### The mean nearest-neighbour distance of Nb2Co2SiGe (P-4m2) as a function of strain along [001] under uniaxial stress

We searched for the strain along [001] under uniaxial stress that brings the mean nearest-neighbour distance of Nb2Co2SiGe (P-4m2) to 2.4292 Å within 0.0009 Å, calculating each setting with r2SCAN in VASP. The available runs are restricted to -2.4, -1.2, 0, +1.2 and +2.4 %, and intermediate settings were not computed.

The first run, at 0 %, gives 2.4335 Å. The value so far is too high, and since stretching a crystal usually moves its atoms apart, the next run moved to −2.4 %, which gave 2.4251 Å. From a straight line through the two latest points, the target should lie at about −1.2 %. The closest setting, −1.2 %, gives 2.4291 Å. This is within the tolerance, which ends the search after three runs.